We sought, among 13 films that contain sodium, a crystal with an ionisation energy of 3.97 eV to within 0.10 eV. Candidates were calculated one after another with PBEsol using VASP.

For each candidate, the band gap is already available from earlier calculations and is given in the table below.

```
candidate        crystal structure                     film  band gap (eV)
Na3AlP2(001)                  Ibam                    6.7 Å            0.9
NaBiS2(010)                   Fdd2                    8.7 Å            0.9
Na3LiS4(11-20)               P-6m2                    8.6 Å            1.3
KNaSe(110)            half-Heusler                    7.7 Å            1.8
NaLiGa2Te4(100)                I-4                   16.9 Å            1.5
NaInSe2(11-20)                R-3m                    7.9 Å            1.8
Na3Li2Cl5(001)                   –  14 Å, Li at the surface            4.9
NaLiCl2(11-20)                R-3m                   11.3 Å            4.8
NaYbS2(11-20)                 R-3m                    3.9 Å            3.1
Na2SO4(001)                   Fddd                    6.2 Å            4.8
Na2HF(110)                  P4/mmm                    9.4 Å            3.7
NaScZn4N4(100)                P2/m                   17.3 Å            0.9
NaH(001)                 rock salt                   16.8 Å            3.3
```

Earlier results establish a tendency within films that contain sodium: those with a larger band gap mostly have a higher ionisation energy. The candidates were chosen with this in mind.

The calculation for NaYbS2(11-20), taken first, gives 5.76 eV. Since the result is too high, Na3AlP2(001), whose band gap is smaller at 0.9 eV, was calculated next, giving 4.02 eV. This agrees with the target of 3.97 eV within the tolerance, so this crystal is the one sought, identified after two runs.